Sought: which of 11 crystals of space group Fm-3m has a formation energy of -1.475 eV/atom, within 0.100 eV/atom. The formation energy is calculated with PBEsol in the unnamed code, one candidate at a time. Known mean nearest-neighbour distance of the candidates, from previous calculations:

| candidate | mean nearest-neighbour distance (Å) |
|---|---|
| FeNi6Pt | 2.511 |
| Ba2NaRuO6 | 2.113 |
| LaNbPb2O6 | 2.220 |
| Rb2OsBr6 | 2.739 |
| LiOsPb2O6 | 2.073 |
| BaSrTi2O6 | 2.129 |
| Mg2Sc6C | 2.455 |
| SrGeF6 | 1.882 |
| K2AgSbCl6 | 2.834 |
| La2HfFeS6 | 2.431 |
| Zr3Sn | 3.027 |

Earlier results for crystals of space group Fm-3m show that those with a larger mean nearest-neighbour distance mostly have a higher formation energy. This was used to guide the choice. The search starts with SrGeF6, for which a formation energy of -3.082 eV/atom is obtained. The value lies below the target. A larger mean nearest-neighbour distance is therefore sought, and La2HfFeS6, at 2.431 Å, gives -1.484 eV/atom. The crystal sought has been found.